The goal is the share of Si replaced by Sn that brings the lattice parameter c of Si3Ge3N8 (R-3m) to 14.72 Å, with a tolerance of 0.06 Å. The runs use PBE in GPAW 26.7.0. The available runs cover 0, 33.3, 66.7 and 100 % and no other settings.

Starting at 0 %, the calculation gives 13.97 Å. Because the first run already sits at an extreme setting and its value is too low, the search can only move in one direction. The next run takes 66.7 % and yields 14.70 Å. The target of 14.72 Å is met within the tolerance, so no further run is needed.